The mean nearest-neighbour distance of AlCu (C2/m) as a function of biaxial strain in the (100) plane

The aim is to find the biaxial strain in the (100) plane that brings the mean nearest-neighbour distance of AlCu (C2/m) to 2.4624 Å, to within 0.0020 Å. Calculations use PET-MAD-S 1.6 in UPET. The available settings are -2.4, -1.2, 0, +1.2 and +2.4 %, and runs are limited to these.

The first run, at 0 %, gives 2.4448 Å. The value so far is too low. Since stretching a crystal usually moves its atoms apart, the next run uses +1.2 %, which gives 2.4556 Å. Next, a linear estimate: about +2.0 %. The nearest available setting is +2.4 %, and it gives 2.4632 Å. This lies within the tolerance of the target, so the search ends after three runs.